The pressure is sought at which the lattice parameter a of Sc2CdSnO6 (P-6m2) reaches 3.512 Å, within 0.002 Å. This is answered by calculations with r2SCAN+D3(BJ)-ATM in the unnamed code. The runs are limited to 0, 3, 6 and 9 GPa.

The search is started at 6 GPa. The result is 3.502 Å. 3 GPa is chosen next. The reason is that the current value is too low and pressure usually shortens the lattice parameters. The run at 3 GPa gives 3.513 Å. This is within the tolerance, and the search ends.